The volume per atom of GaAgHg2Te4 (I-42m) should come to 32.2 Å³, within 0.1 Å³. Runs with mBEEF in VASP 6.6.1 search for the biaxial strain in the (001) plane that gives it. Runs are possible only at -2.25, -1.5, -0.75 and 0 %.

A first run at 0 % yields 32.6 Å³. The value so far is too high. Since stretching a crystal usually gives it more volume, the next run uses −1.5 %, which gives 32.2 Å³. That is close enough to the target of 32.2 Å³, and the search stops after two runs.